Goal: a volume per atom of 20.667 Å³ for AlP (zinc blende), within 0.040 Å³, by tuning the biaxial strain in the (110) plane. Calculations: PBEsol in VASP 6.6.1. Runs are possible at -1.6, -0.8, 0, +0.8 and +1.6 % and at no other setting.

At 0 % the result is 20.470 Å³. Result is too low. From physics, stretching a crystal usually gives it more volume. Next I ran +0.8 %, and it gave 20.692 Å³. That matches 20.667 Å³ within tolerance. Done. Interpolated between the runs, the setting for exactly 20.667 Å³ is about +0.710 %.